The question was at which pressure the lattice parameter a of SiO2 (P3_121) came to 4.451 Å, within 0.030 Å. This was answered by PBE calculations in CP2K. We could run the calculations at 0, 5, 10 and 20 GPa, and at no other settings.

Run 1 was made at 0 GPa and gave 4.986 Å. So far the result was too high. It is known that pressure usually shortens the lattice parameters. On that basis 10 GPa was chosen next. It gave 4.651 Å. The last two results, joined by a straight line, put the target near 16.0 GPa. The next run was at 20 GPa, the closest available, and gave 4.452 Å. The search ended here, since the result was inside the tolerance. Total: three runs.